Here the question is at which pressure the width of the top valence band of CsBr (CsCl type) comes to 4.85 eV (within 0.30 eV). Calculations with PBEsol in the unnamed code provide the answer. Runs are available at -2, -1, 0, 3, 7, 15, 50, 75 and 100 GPa and at no other settings.

The first run, at −2 GPa, gives 0.81 eV. Because the first run was already at a limit of the range and came out too low, the remaining choices all fall on one side. 3 GPa was next in line and produced 1.73 eV. From a straight line through the last pair of results, the target should be reached near 20.0 GPa. The nearest setting available to us is 15 GPa, and it yields 2.86 eV. The linear estimate based on the last two runs is about 36.1 GPa. Running at 50 GPa, the nearest setting on offer, gives 4.96 eV. The result falls within the tolerance, so this setting is the one we keep.

All of the runs described above are summarised in the following table, in chronological order.

| pressure (GPa) | top valence band width (eV) |
|---|---|
| −2 | 0.81 |
| 3 | 1.73 |
| 15 | 2.86 |
| 50 | 4.96 |